# Which strain along [111] under uniaxial stress brings the quasiparticle mass enhancement of MnAl (CsCl type) to its target value

At what strain along [111] under uniaxial stress does the quasiparticle mass enhancement of MnAl (CsCl type) come to 4.35, within 0.01? To answer this, we ran calculations with PBEsol+DMFT in w2dynamics 1.1.5 on the bands of Quantum ESPRESSO 7.5 at a sequence of settings. All calculations start from structures that had previously been relaxed with PBEsol. DMFT describes the paramagnet at 600 K. The calculations could only be carried out at -1.5, -0.75, 0, +0.75 and +1.5 %, so the answer has to be read from these settings.

A first run at -0.75 % yielded 4.27. That was lower than wanted, but one run could not show which way to go, so we probed at +0.75 % as well and found 4.35. That is close enough to the target of 4.35, and no further runs were needed.